For Cd5Se2S3 (R3m), the strain along [0001] under uniaxial stress giving a minimum direct gap of 0.488 eV, to within 0.004 eV, was sought through a series of calculations with PBEsol in Quantum ESPRESSO 7.5. The available settings were limited to -0.75, 0, +0.75 and +1.5 %, and no runs were made at other values.

At 0 %, the starting point, the result was 0.545 eV. The result was too high, and by itself it could not show the direction to take. A run at +1.5 % followed and gave 0.488 eV. The result lay within the tolerance around the target of 0.488 eV, so no further run was made.